**Finding the pressure that gives GaB3AsN3 (Cm) a chosen lattice parameter c**

Using LDA in CP2K 2026.2, we look for the pressure at which GaB3AsN3 (Cm) has a lattice parameter c of 5.031 Å, give or take 0.001 Å. In this workflow the setting can take the values 0, 2, 3 and 4 GPa and nothing in between.

A first run at 0 GPa yields 5.047 Å. So far the result is too high, and pressure usually shortens the lattice parameters. The search therefore moves to 2 GPa, on the side that corrects this, and obtains 5.039 Å.

Drawing a straight line through the last two results, we expect the target near 4.0 GPa. We run the closest available setting, 4 GPa, and get 5.031 Å. That is close enough to 5.031 Å to fall within the tolerance, and the search stops after three runs.